This protocol describes a search through 14 crystals that contain gallium for a formation energy of -1.9320 eV/atom, within 0.0700 eV/atom. The candidates are calculated one by one with SIESTA at the PBEsol+D3(BJ) level.

We already know the mean atomic mass of all candidates, as listed here.

| candidate | structure | mean atomic mass (u) |
|---|---|---|
| GaInSe2 | R3m | 86 |
| Ga2TeSe | P-6m2 | 87 |
| AlGa6Sb2As5 | Cm | 76 |
| Ga4TeSeS2 | P3m1 | 69 |
| GaInP2 | P3m1 | 62 |
| Ga3InO6 | Cm | 42 |
| Ga2TeSe | P-3m1 | 87 |
| GaSb | zinc blende | 96 |
| Ga3As2P | Imm2 | 65 |
| Al4GaAs3N2 | I-4m2 | 43 |
| Ga3AlAs4 | P-43m | 67 |
| Ga2O3 | R-3c | 37 |
| GaIn4SbAs4 | Imm2 | 95 |
| GaSe | P6_3/mmc | 74 |

For crystals that contain gallium, earlier results indicate that the formation energy is mostly higher when the mean atomic mass is higher. The next candidate is chosen with this in mind.

Run 1: Ga2TeSe (P-3m1), which gives -0.3742 eV/atom. The value exceeds the target. A candidate with a lower mean atomic mass is Ga3InO6 (42 u), and its result is -1.8867 eV/atom. This value matches the target of -1.9320 eV/atom, so the crystal is the one sought, and we stop here.